Calculations with rev-vdW-DF2, run in Quantum ESPRESSO, can tell us at which biaxial strain in the (0001) plane the volume per atom of CdGeSb2Se5 (P3m1) comes to 25.155 Å³, within a tolerance of 0.020 Å³. The calculations can only be carried out at a fixed set of settings, namely -1, -0.5, 0, +0.5 and +1 %.

Starting at -1 %, the calculation returns 25.041 Å³.

The value so far is too low. Since stretching a crystal usually gives it more volume, the next setting to try is 0 %, on the side this points to. It gives 25.284 Å³.

A straight line through the last two runs reaches the target at about -0.53 %. The nearest available setting is -0.5 %, which gives 25.162 Å³.

This is close enough to the target of 25.155 Å³, so the search stops after three runs.